# Finding a crystal with a given minimum direct gap among crystals that contain hafnium

We want to find, among 10 crystals that contain hafnium, one with a minimum direct gap of 7.24 eV, give or take 0.20 eV. Candidates are calculated one after another with PBE0 in PySCF 2.15.1. For the structures, we used geometries relaxed with PBEsol.

The mean atomic mass of all candidates is already available, as shown in the following table.

| candidate | structure | mean atomic mass (u) |
|---|---|---|
| HfSnO4 | Cmmm | 60.2 |
| HfSiO4 | F-43m | 45.1 |
| HfTiO4 | Cmmm | 48.4 |
| HfC | zinc blende | 95.3 |
| HfNiGe | half-Heusler | 103.3 |
| HfGeO4 | Cmmm | 52.5 |
| HfSiC2 | P6_3mc | 57.6 |
| ZrHfO4 | Cmmm | 55.6 |
| HfNiSn | half-Heusler | 118.6 |
| HfSiO4 | Cmmm | 45.1 |

The choice is guided by earlier results for crystals that contain hafnium, in which candidates with a higher mean atomic mass mostly have a smaller minimum direct gap.

For HfNiGe, the first candidate, the calculated minimum direct gap is 2.45 eV. The result is too low. Choosing a lower mean atomic mass, we take HfSiO4 (F-43m), whose mean atomic mass is 45.1 u, and get 7.23 eV. This is within tolerance. The answer is HfSiO4 (F-43m), with a value of 7.23 eV, found after two runs.